Goal: find the biaxial strain in the (111) plane at which MgO (rock salt) has a band gap of 5.9 eV, within 0.1 eV. We use r2SCAN calculations in the unnamed plane-wave code. The data set covers -1.5, 0, +1.5 and +3 % and no other settings.

We start at 0 %. This gives 5.7 eV. This is too low. One run does not show which way to go, so a second run is made at +1.5 %. It gives 5.3 eV. The last step went the wrong way. The next run is at -1.5 %, on the other side. It gives 5.9 eV. The result is within the tolerance, so no further run is needed.